Target: a uniaxial stress of 3.49 GPa for Pt2Si (I4/mmm), within 0.80 GPa. To get there, the strain along [110] under uniaxial stress is changed and each run is calculated in the unnamed code with HSE06. The available settings are -2, -1, +1 and +2 %, and no others can be run.

The first setting tried is −1 %, which gives −4.65 GPa. Current value too low. As more stretching needs more tensile stress, +2 % is the setting to try now. It gives 7.15 GPa. A straight line through the last two runs reaches the target at about +1.1 %. The nearest available setting is +1 %, which gives 3.86 GPa. Target reached, and the search ends after three runs.

The table gives every run from this search, in order of execution.

```
strain (%)  uniaxial stress (GPa)
−1                          −4.65
2                            7.15
1                            3.86
```